We look for the share of Ag replaced by Na that gives AlAg2BS4 (I-4) a band gap of 2.864 eV, within 0.050 eV, using EV93 calculations in VASP. All geometries had first been relaxed with PBEsol, a different method from the one used here. The available runs cover 0, 25, 50, 75 and 100 % and nothing in between.

At 0 %, the first calculation yields 2.708 eV.

With the first run at an extreme setting already falling short, the search can move in one direction only. It continues with 50 % and obtains 2.892 eV. With the target reached within the tolerance, no further runs are needed. In total the search took two runs.